This entry records a search for the pressure that brings the lattice parameter a of LaVO4 (I4_1/amd) to 7.444 Å, with a tolerance of 0.008 Å. Each run uses r2SCAN in the unnamed plane-wave code. Results can only be obtained for 0, 1.5, 3 and 4.5 GPa.

Starting at 4.5 GPa, the result is 7.356 Å. At this stage the result is too low. It is known that pressure usually shortens the lattice parameters, so the search moved to 1.5 GPa, which gave 7.427 Å. The last step went the right way but not far enough, so the next run is at 0 GPa. It gives 7.467 Å. No available setting reaches 7.444 Å within the tolerance. The adjacent settings 0 GPa and 1.5 GPa give results on either side of it. Setting 1.5 GPa is the closer, with 7.427 Å, and a linear estimate between the two gives about 0.9 GPa.